# Finding the pressure that gives TiTa2NbN4 (R3m) a target lattice parameter a

At which pressure does the lattice parameter a of TiTa2NbN4 (R3m) reach 3.087 Å, within 0.002 Å? Calculations with PET-MAD-S 1.6 in UPET 0.3.1 answer this. Runs are possible at 0, 2, 4, 6 and 8 GPa and at no other setting.

The search begins with a run at 0 GPa, which gives 3.106 Å. The value so far is too high. Since pressure usually shortens the lattice parameters, the next setting to try is 2 GPa, which gives 3.095 Å. The linear estimate from the last two runs is about 3.5 GPa. The closest setting we can use is 4 GPa, and there the result is 3.086 Å. This is within the tolerance of the target, so the search ends here.